The strain normal to the plane of WS2 (P6_3/mmc) depends on the biaxial strain in the (0001) plane. We seek the setting that gives −0.42 %, within 0.08 %, using calculations with PBE+D3(BJ) in GPAW 26.7.0. Only the settings -2.4, -1.2, +1.2 and +2.4 % may be used for runs. Intermediate values are not accessible.

A first calculation at +2.4 % gives a value of −0.76 %. Because a crystal that is stretched in a plane usually gets thinner across it, a result that is too low tells us on which side of the current setting to look. The next run uses +1.2 % and yields −0.39 %. The result is within the tolerance, so the target of −0.42 % is met and no further runs are needed. Interpolated between the runs, the setting for exactly −0.42 % is about +1.30 %.